### CsRbCl2 (P4/mmm): the biaxial strain in the (001) plane required for a prescribed minimum direct gap

For CsRbCl2 (P4/mmm), we searched for the biaxial strain in the (001) plane yielding a minimum direct gap of 4.99 eV within 0.01 eV, with each run calculated at the PBE+D3(BJ) level in Quantum ESPRESSO 7.5. All calculations were carried out on structures that had been relaxed beforehand using PBE. Runs can be carried out only at -1, 0, +1 and +2 %, with no intermediate settings.

Starting at 0 %, we obtain 4.91 eV. This is too low, and since a single run does not show which direction to take, a second run was made at -1 %, giving 4.98 eV. Since this is within the tolerance, the search is complete after two runs.